### Screening films with (010) faces for a target density of states near the Fermi level

The question here is which of 11 films with (010) faces has a density of states near the Fermi level of 0.474 states/eV per atom, within 0.010 states/eV per atom. The density of states near the Fermi level is calculated one candidate at a time with PW91 in SIESTA.

For each candidate, the mean nearest-neighbour distance is already known from previous calculations. The values are:

| candidate | crystal structure | film | mean nearest-neighbour distance (Å) |
|---|---|---|---|
| TiSiGe(010) | – | 8 Å, Ge at the surface | 2.532 |
| RuWO4(010) | Cmmm | 10.3 Å | 1.957 |
| Ti2Si2GeC(010) | – | 8 Å, C at the surface | 2.353 |
| NiIrGe2(010) | P2_1/m | 7.2 Å | 2.402 |
| YPt(010) | Pnma | 4.5 Å | 2.773 |
| PtIrSi2(010) | P2_1/m | 3.5 Å | 2.387 |
| TiPdSi2(010) | Pmn2_1 | 11.8 Å | 2.520 |
| Ti2TaSi2Ge(010) | – | 8 Å, Ta at the surface | 2.522 |
| Ti2Si2GeSn(010) | – | 8 Å, Sn at the surface | 2.562 |
| CoAuSi2(010) | Pmn2_1 | 16.4 Å | 2.363 |
| V3Ga(010) | Cmmm | 4.2 Å | 2.433 |

The choice of candidates is guided by earlier results for films with (010) faces, in which a larger mean nearest-neighbour distance mostly came with a higher density of states near the Fermi level.

We start with V3Ga(010), which gives 1.107 states/eV per atom.

The result lies above the target. We therefore move to a smaller mean nearest-neighbour distance and calculate RuWO4(010) (1.957 Å), which yields 0.480 states/eV per atom.

This is the crystal that was looked for, so the search ends here.